Search over pressure for the lattice parameter c of InAg2 (P6_3/mmc)

Target: lattice parameter c of 5.74 Å for InAg2 (P6_3/mmc), within 0.01 Å. Setting to vary: pressure. Calculations with PET-OMat-S in UPET. We can compute at 0, 2.5, 5 and 10 GPa and at no other settings.

Started at 0 GPa. Result: 5.86 Å. So far the value is too high. We know that pressure usually shortens the lattice parameters. That points to 2.5 GPa, which gives 5.80 Å. A line through the last two points hits the target near 5.0 GPa. Closest option is 5 GPa. Got 5.74 Å. That is within the tolerance. We stop here.